The task is to find a crystal with a mean nearest-neighbour distance of 1.77 Å, within 0.04 Å, among 10 crystals of three elements. The mean nearest-neighbour distance of each candidate is computed separately with PET-OMAD-S in UPET. The mean atomic mass is already known for each candidate:

| candidate | structure | mean atomic mass (u) |
|---|---|---|
| HfPdO3 | R-3 | 66.58 |
| Hg2SnSe4 | I-4 | 119.40 |
| Mg2HgPt | P6_3/mmc | 111.07 |
| SrCaGe | Pnma | 66.78 |
| VInO4 | Cmcm | 38.29 |
| Ga3InAs4 | P-4m2 | 77.96 |
| SrCu2As2 | P-3m1 | 72.91 |
| Sr4Se3S | Pm-3m | 77.43 |
| LiAsSe2 | Cm | 59.95 |
| Al5GaSb6 | P3m1 | 77.93 |

The choice is guided by a trend seen in earlier results for crystals of three elements: a higher mean atomic mass mostly comes with a larger mean nearest-neighbour distance. The first candidate is Sr4Se3S. Its mean nearest-neighbour distance comes out as 3.07 Å. This result is too high. A crystal with a lower mean atomic mass is tried next. That is VInO4, with a mean atomic mass of 38.29 u. It gives 1.78 Å. Since this agrees with the target 1.77 Å, the crystal sought has been found.